Search over biaxial strain in the (0001) plane for SiC (P3m1), target minimum direct gap 3.009 eV within 0.002 eV, using PBEsol in ABINIT 10.8.3. Settings other than 0, +1.2, +2.4 and +3.6 % cannot be run.

Beginning at 0 %: 3.013 eV. With the first run at an end of the range and its value too high, only one direction is left. Running +2.4 % gives 2.982 eV. The results at 0 % and +2.4 % straddle the target. +1.2 % lies between and gives 3.009 eV. This is within tolerance, and the search ends after three runs.